The target here is a density of 15.295 g/cm³ for Pt (fcc), accepted within 0.500 g/cm³. Runs at different values of the share of Pt replaced by Ag are calculated with PBE in VASP until one meets it. The set of settings for which runs can be carried out is fixed to 0, 25, 50, 75 and 100 %.

Starting at 0 %, the calculation returns 20.744 g/cm³.

With the first run at the edge of the available settings already too high, the search can only continue in one direction. It proceeds to 50 %, where the result is 15.186 g/cm³. This value matches 15.295 g/cm³ within the tolerance, which ends the search.